Picking a crystal by its elastic constant C13 among crystals of three elements

So we have 11 crystals of three elements to pick from. Target elastic constant C13: 116.5 GPa, tolerance 3.0 GPa. Calculations are rigid-ion Morse in LAMMPS, one crystal at a time. Here is what earlier calculations give for the mean nearest-neighbour distance of each candidate.

| candidate | structure | mean nearest-neighbour distance (Å) |
|---|---|---|
| CaZn3O4 | R-3m | 2.1410 |
| ZrGeO4 | P-42_1m | 1.9400 |
| MgSiO3 | R3c | 1.8042 |
| ZrCoO3 | R-3 | 2.0736 |
| Mg3SiO5 | P4/nmm | 1.7970 |
| MgCo7O8 | P3m1 | 1.9810 |
| MgZn5O6 | P3m1 | 1.9650 |
| Zn2GeO4 | I-42d | 1.7892 |
| Sr3MgO4 | P4/mmm | 2.3547 |
| Mg2Zn3O5 | I-4m2 | 1.9712 |
| SnSiO4 | I-4m2 | 1.8405 |

Here is a useful trend. Among crystals of three elements, when the mean nearest-neighbour distance is larger, the elastic constant C13 is mostly lower. Earlier results show this. We follow it.

Start with CaZn3O4. It comes out at 100.6 GPa. That's below the target. We go for a smaller mean nearest-neighbour distance: ZrCoO3, with 2.0736 Å. Result: 82.9 GPa. The rule of thumb didn't hold for ZrCoO3. Its result is further from the target. The mean nearest-neighbour distance alone doesn't decide it. We carry on. Since the value is too low, I pick ZrGeO4, whose mean nearest-neighbour distance is smaller at 1.9400 Å. Result: 158.3 GPa. Draw a straight line through the last two results. Target at a mean nearest-neighbour distance of about 2.0141 Å. So we take MgCo7O8, whose mean nearest-neighbour distance is 1.9810 Å. That gives 95.5 GPa. Put a straight line through the last two results. It puts the target at a mean nearest-neighbour distance of about 1.9673 Å. Of those left, MgZn5O6 comes closest, at 1.9650 Å. It gives 117.1 GPa. Good. This is the crystal we wanted.